The task is to find one of 8 crystals of space group Fm-3m whose refractive index is 1.82, within 0.01. The refractive index is obtained from calculations with LDA in Quantum ESPRESSO, made for a single candidate at a time. The crystal structures used here had been relaxed beforehand with PBEsol. The minimum direct gap of each candidate is already known from earlier calculations and is listed in the following table.

| candidate | minimum direct gap (eV) |
|---|---|
| Cs2PtCl6 | 1.871 |
| Cs3AlF6 | 6.313 |
| Cs2NaYCl6 | 4.930 |
| Cs2SiF6 | 7.019 |
| Cs2LiLaCl6 | 4.820 |
| Cs2NaLaCl6 | 4.984 |
| Rb2SiF6 | 7.029 |
| Cs2GeCl6 | 1.998 |

Earlier results for crystals of space group Fm-3m show that those with a larger minimum direct gap mostly have a lower refractive index. This guides the choice among the candidates.

We begin with Cs2NaYCl6, for which the calculation gives 1.70.

The value is below the target, and the next candidate is therefore Cs2LiLaCl6, whose minimum direct gap of 4.820 eV is smaller. Its result is 1.75.

To raise the result, a crystal with a smaller minimum direct gap is chosen, namely Cs2GeCl6 at 1.998 eV, and it yields 1.75.

This is too low, so a crystal with a smaller minimum direct gap comes next: Cs2PtCl6, whose minimum direct gap is 1.871 eV. It gives 1.82.

With this value inside the tolerance, the crystal in question has been found.